Let's search 11 crystals of space group Cm for one whose volume per atom comes to 29.6 Å³, within 0.5 Å³, calculating one candidate at a time with SCAN+rVV10 in VASP. The table gives the mean atomic mass for all the candidates, known beforehand.

| candidate | mean atomic mass (u) |
|---|---|
| Mg2TeS | 52.07 |
| AlGa2InO6 | 37.72 |
| Bi2TeSe2 | 140.70 |
| InBiTe3 | 141.32 |
| MgCu2SiSe3S | 56.06 |
| TiS2 | 37.33 |
| Li2MgSiSe3S | 41.91 |
| Mg4TeS3 | 40.12 |
| TiTeS | 69.18 |
| Mg4Te3S | 64.01 |
| MgAu2SiSe3S | 89.41 |

Earlier results for crystals of space group Cm show that those with a higher mean atomic mass mostly have a larger volume per atom, so we use that to choose. The first candidate is Li2MgSiSe3S, and it gives 22.1 Å³. The result lies below the target. The next candidate therefore has a higher mean atomic mass, namely MgAu2SiSe3S at 89.41 u, and gives 22.9 Å³. Below the target. Next is Bi2TeSe2, whose mean atomic mass is higher at 140.70 u, giving 31.2 Å³. Between 89.41 u and 140.70 u: that's the mean atomic mass the wanted crystal should have, judging by the results and the rule we followed. Unfortunately, none of the untried candidates has a mean atomic mass in that interval, so there's nothing left to pick. Of the three runs we made, the one that got nearest was for Bi2TeSe2, at 31.2 Å³.